Which pressure gives HfSi2GeO8 (P3m1) a lattice parameter a of 5.56 Å, within 0.01 Å? Runs with r2SCAN in VASP 6.6.1 are used to find it. Runs are available only at 0, 1.5, 3 and 4.5 GPa.

The first run, at 3 GPa, gives 5.51 Å.

So far the result is too low. Because pressure usually shortens the lattice parameters, the search moved to 0 GPa. That run gave 5.56 Å. The target of 5.56 Å is reached within the tolerance. The search ends here after two runs.